### The pressure that gives Ba2SrO3 (Cmcm) a chosen lattice parameter c

Calculations with PBEsol, run in the unnamed plane-wave code, were used to find the pressure that brings the lattice parameter c of Ba2SrO3 (Cmcm) to 6.2849 Å, allowing a deviation of 0.0050 Å. Calculations for this entry are available only at 0, 1.5, 3, 4.5 and 6 GPa.

A first calculation at 0 GPa returns 6.3952 Å. So far the result is too high. It is known that pressure usually shortens the lattice parameters, so 1.5 GPa is the natural next step, and it gives 6.3612 Å. Taking a straight line through the previous two runs, the target falls at about 4.9 GPa, and the closest setting that can be used, 4.5 GPa, produces 6.3014 Å. A straight line through the last two runs reaches the target at about 5.3 GPa. The nearest available setting is 6 GPa, which gives 6.2740 Å. No available setting reaches the target of 6.2849 Å within the tolerance. It falls between the results of the neighbours 4.5 GPa and 6 GPa, of which 6 GPa, with 6.2740 Å, is the closer. Joining the two results with a straight line puts the target at approximately 5.4 GPa.